Using PBE in VASP, we will calculate the electron affinity of 11 films that contain sulfur one by one until we find one at 3.38 eV, allowing a deviation of 0.04 eV.

Earlier calculations give the band gap of each candidate, listed in the table below.

| candidate | crystal structure | film | band gap (eV) |
|---|---|---|---|
| MgHgS2(11-20) | R3m | 6.2 Å | 1.7 |
| ScCuS2(11-20) | P3m1 | 3.8 Å | 1.6 |
| Ca2Zn2SeS3(11-20) | P3m1 | 10.4 Å | 2.3 |
| Pb3Se2S(11-20) | P-3m1 | 4.3 Å | 1.6 |
| Sn5Se3S2(11-20) | R-3m | 4.2 Å | 1.3 |
| SnS(010) | Pnma | 8.0 Å | 1.1 |
| AlInS3(10-10) | R-3 | 7.3 Å | 1.5 |
| Zn5SeS4(11-20) | R3m | 3.9 Å | 2.7 |
| Zn5Se3S2(100) | I-4m2 | 4.0 Å | 2.4 |
| Ga2CS(11-20) | R3m | 3.5 Å | 1.5 |
| NaS2(110) | I-42d | 6.9 Å | 2.0 |

Here a trend helps: among films that contain sulfur, a larger band gap mostly goes with a smaller electron affinity, according to earlier results. This guides which candidate to try next.

As a first try, Sn5Se3S2(11-20) gives 3.54 eV. The value lies above the target. A crystal with a larger band gap is therefore next: Ga2CS(11-20), whose band gap is 1.5 eV. It gives 3.90 eV. This time the rule of thumb did not hold: Ga2CS(11-20) took us further from the target. Clearly the band gap is not the only factor, so we go on. Because the result is too high, we choose NaS2(110), whose band gap of 2.0 eV is larger. Its result is 3.34 eV. Here we have found the crystal we wanted, after three runs.